Which of 11 films with (110) faces has an ionisation energy of 5.97 eV, within 0.06 eV? Candidates are calculated one by one with PBEsol in SIESTA.

For each candidate, earlier calculations have already given the band gap:

```
candidate       crystal structure              film  band gap (eV)
Cs2NaScI6(110)              Fm-3m            16.8 Å           2.09
MgZnO2(110)                P4/mmm            12.6 Å           1.51
ScPdSb(110)          half-Heusler             4.4 Å           0.59
RbBr(110)               rock salt            19.4 Å           3.94
CuCl(110)             zinc blende             3.8 Å           1.89
BaAlAgH6(110)               F-43m             8.1 Å           1.02
Ga3Sb2As(110)              Cmc2_1             4.1 Å           1.62
SnC(110)              zinc blende  10.8 Å, H-capped           1.75
ZnTe(110)             zinc blende            10.7 Å           1.98
GaAgSe2(110)                I-42d             4.3 Å           2.28
NaAgO(110)                 I4/mmm             6.6 Å           1.64
```

For films with (110) faces, a larger band gap has mostly come with a higher ionisation energy in earlier results, and the choice uses this.

Ga3Sb2As(110) comes first, with an ionisation energy of 5.22 eV. To bring the value up, the next candidate has a larger band gap: GaAgSe2(110) (2.28 eV). It returns 5.95 eV. The search ends here, after two runs. This crystal is the one sought.